### Which number of layers brings PtS2 (CdI2 type) to the set minimum direct gap

This search looks for the number of layers that brings the minimum direct gap of PtS2 (CdI2 type) to 1.133 eV, within 0.040 eV, using LDA in Quantum ESPRESSO 7.5. These calculations use structures previously relaxed with PBE+D3(BJ). Calculations are available at 1, 2, 3 and 4 layers and at no other settings.

At 3 layers the result is 1.028 eV.

That is too low, and one run does not show which way to go, so a second run is made at 2 layers. It gives 1.128 eV.

This is within the tolerance, so the search ends.